Which of the crystals of space group P-4m2 has the wanted band gap

Which of 10 crystals of space group P-4m2 has a band gap of 1.729 eV, within 0.070 eV? The band gap is calculated for one candidate at a time with revPBE in GPAW.

The candidates and their volumes per atom from earlier calculations are listed in the table.

| candidate | volume per atom (Å³) |
|---|---|
| ZnCdSe2 | 27.2 |
| InAlSb2 | 33.6 |
| TiGeO4 | 10.7 |
| HfSnO4 | 11.9 |
| In2AsP | 28.4 |
| ZrGeO4 | 11.2 |
| InBAs2 | 21.2 |
| ScGaN2 | 13.6 |
| HfGeO4 | 11.1 |
| AlInBi2 | 37.3 |

In crystals of space group P-4m2, volume per atom and band gap mostly move in opposite directions, according to earlier results. So a larger volume per atom points to a smaller band gap. This guides the choice.

The first calculation, for ZnCdSe2, gives 0.755 eV. The result is below the target, so a crystal with a smaller volume per atom comes next. This is ScGaN2, with 13.6 Å³. Its result is 1.785 eV. This crystal is the one sought. No further candidates need checking.